### Pressure as a means of setting the lattice parameter a of Na2LiSc3S6 (P2/m)

Using GPAW at the PBE level, we search for the pressure at which Na2LiSc3S6 (P2/m) attains a lattice parameter a of 6.0409 Å, to within 0.0200 Å. No settings other than 0, 5, 10 and 20 GPa were included in the calculations.

The search begins at 0 GPa, where the value is 6.3929 Å. The present value is too high. Because pressure usually shortens the lattice parameters, the appropriate next setting is 5 GPa, and this yields 6.2797 Å. A straight line through the last two runs reaches the target at approximately 15.5 GPa. The nearest available setting, 20 GPa, gives 6.0463 Å. This value meets the target within the tolerance, and no further calculations are required.